### Films that contain indium: search for a set surface energy

Calculations with PBEsol in VASP 6.6.1 were made for one candidate after another, to find among 11 films that contain indium one with a surface energy of 0.976 J/m² within 0.030 J/m². Before the search, the mean nearest-neighbour distance of each candidate was known from earlier calculations. The values were these.

| candidate | crystal structure | film | mean nearest-neighbour distance (Å) |
|---|---|---|---|
| GaInAsN(11-20) | P3m1 | 7.2 Å | 2.15 |
| GaInAsP(010) | Pm | 18.3 Å | 2.42 |
| Ta4InTe4Se4(001) | F-43m | 16.5 Å | 2.60 |
| Al2GaIn3As3P3(010) | Cm | 12.3 Å | 2.42 |
| ScInO3(100) | C2/m | 17.2 Å | 2.05 |
| AlGa2In2As5(11-20) | R3m | 4.1 Å | 2.46 |
| AlInP2(11-20) | R3m | 8.0 Å | 2.39 |
| GaInCu2O4(11-20) | P-3m1 | 4.7 Å | 1.86 |
| InN(001) | rock salt | 7.0 Å | 2.31 |
| Al2Ga2InP5(100) | I-4m2 | 7.8 Å | 2.36 |
| Ga3In2Sb5(100) | Imm2 | 6.7 Å | 2.68 |

For films that contain indium, earlier results showed that the surface energy was mostly lower where the mean nearest-neighbour distance was larger. The search made use of this. Calculation began with Ta4InTe4Se4(001), whose surface energy came out at 0.274 J/m². A result that low called for a smaller mean nearest-neighbour distance. The next candidate, ScInO3(100), with a mean nearest-neighbour distance of 2.05 Å, gave 0.991 J/m². This was the crystal that had been looked for, and the search ended.